Finding the strain along [010] under uniaxial stress that gives Hg5Se2S3 (Cm) the wanted volume per atom

I want to know at which strain along [010] under uniaxial stress the volume per atom of Hg5Se2S3 (Cm) comes to 27.61 Å³, within 0.01 Å³. To find out, I run r2SCAN calculations in VASP. For this question, I am limited to 0, +0.8, +1.6 and +2.4 %.

The first run, at +2.4 %, gives 27.66 Å³.
My result is too high at this point. Since stretching a crystal usually gives it more volume, the next setting should be +0.8 %. It gives 27.57 Å³.
The linear estimate from the last two runs puts the target at about +1.51 %. The nearest setting I can use is +1.6 %, and there I get 27.62 Å³.
That is close enough to the target of 27.61 Å³, and I stop after three runs.

The table below lists all the runs I have just described, in the order in which I made them.

```
strain (%)  volume per atom (Å³)
2.4                        27.66
0.8                        27.57
1.6                        27.62
```